# Finding the biaxial strain in the (001) plane that gives HgTe (zinc blende) the right volume per atom

At what biaxial strain in the (001) plane does HgTe (zinc blende) arrive at a volume per atom of 33.25 Å³, give or take 0.05 Å³? The search below answers this with LDA calculations in CP2K 2026.2. Because runs can only be performed at -4.5, -3, -1.5 and 0 %, the question comes down to choosing among these settings.

At 0 %, the opening run comes out at 33.93 Å³. So far the result is too high. Physics offers a guide here: stretching a crystal usually gives it more volume. Following that hint, the next run uses -3 % and yields 33.27 Å³. The result sits close enough to the target to count as a hit, and the search finishes after two runs.